Here, 10 crystals of space group Pm-3m are candidates. One of them should have a volume per atom of 6.37 Å³, within 1.00 Å³. The candidates are calculated one by one with r2SCAN, using the unnamed code. The candidates are listed below, with their known mean atomic mass.

| candidate | mean atomic mass (u) |
|---|---|
| Te | 128 |
| B | 11 |
| Br | 80 |
| Re | 186 |
| Mg3SiO | 23 |
| TiCo3H | 45 |
| Na3SBr | 36 |
| Rb | 85 |
| Y | 89 |
| Yb | 173 |

Among crystals of space group Pm-3m, a higher mean atomic mass has mostly been found together with a larger volume per atom. The choice of candidates is guided by this. The first candidate is Re. Its volume per atom comes out as 16.82 Å³. The result is too high. A lower mean atomic mass is therefore sought. Yb is chosen (173 u), and it gives 35.69 Å³. The result for Yb moved away from the target. This goes against the rule of thumb. So the mean atomic mass is not all that counts. The search is continued. Since the value is too high, we look for a lower mean atomic mass. Y has 89 u, and its result is 34.46 Å³. This is too high. So a crystal with a lower mean atomic mass is taken next: Mg3SiO, with 23 u. It gives 14.64 Å³. Too high a value is found. Next comes B, whose mean atomic mass is lower, at 11 u. The result is 6.70 Å³. With this crystal, the search is complete after five runs.